The question for ZnSnO3 (R3c) is at which strain along [1-100] under uniaxial stress its volume per atom reaches 11.41 Å³, within 0.01 Å³. I am answering it with HSE06 calculations in VASP. I can only run calculations at the following settings: 0, +1.2, +2.4 and +3.6 %.

I started at 0 %, which gives 11.28 Å³. The value so far was too low. Since stretching a crystal usually gives it more volume, I moved to +1.2 %, on the side this points to, and obtained 11.32 Å³. Fitting a line to the last two runs puts the target at about +3.9 %, so I went to +3.6 % as the nearest setting. It gives 11.42 Å³. The run at +3.6 % gives 11.42 Å³, which meets the target. I needed three runs.